**Matching a target work function in TiTaNb2C4 (P4mm) by varying the thickness of a film with (110) faces**

The work function of TiTaNb2C4 (P4mm) is to be brought to 3.46 eV, within 0.01 eV. The required thickness of a film with (110) faces is found by runs with r2SCAN, done in the unnamed plane-wave code. Runs are possible only at 4.4, 6.6, 8.8 and 11.1 Å.

First, 11.1 Å is tried. It gives 3.62 eV. Too high a value was returned by the first run. That run had been made at an extreme setting. For this reason the remaining candidates all lie on one side, and 8.8 Å is taken next. The result is 3.55 eV. The target is approached but not reached. A run further on, at 6.6 Å, gives 3.45 eV. The target of 3.46 eV is therefore reached within the tolerance. The search stops here.